Matching a set elastic constant C13 within crystals of space group R3m

The aim is to find, among 13 crystals of space group R3m, one with an elastic constant C13 of 43.33 GPa, within 0.60 GPa. Candidates are calculated one by one with LDA in CP2K. From earlier calculations, the volume per atom values are as follows.

```
candidate    volume per atom (Å³)
Bi2TeSeS                   28.042
Zn2TeSe                    24.559
GeSnTeSe                   25.972
Al2Ga2Sb3As                26.569
GeSn2C                     20.838
Cd2TeSe                    30.478
AlIn3Sb3P                  29.886
GaAlSb2                    28.093
AlInAs2                    24.859
GaTlTeSe                   28.970
Hg2TeSe                    31.000
SbAsTeSe2                  25.178
AlBAs2                     17.678
```

The choice follows a trend seen in earlier results for crystals of space group R3m: where the volume per atom is larger, the elastic constant C13 is mostly lower.

Starting with GaTlTeSe gives an elastic constant C13 of 16.44 GPa. Too low. The next choice is AlBAs2, whose volume per atom is smaller at 17.678 Å³. It yields 43.47 GPa. The target value 43.33 GPa is met by this crystal, and the search stops.